For ZrNi (Cmcm), the pressure is to be found at which the density comes to 8.09 g/cm³ ± 0.03 g/cm³. Each setting is calculated with PW91 in SIESTA. Within this protocol, a run can be made at each of 0, 5, 10 and 15 GPa, and at no setting outside this list.

At 0 GPa, the starting point, the calculation gives 7.42 g/cm³. Because pressure raises the density, a result that is too low tells us which side to search next. The protocol takes 5 GPa and obtains 7.65 g/cm³.

A straight line through the last two runs reaches the target at about 14.6 GPa. The nearest available setting is 15 GPa, which gives 8.10 g/cm³. The deviation from the target is now within the tolerance. The search therefore ends after three runs.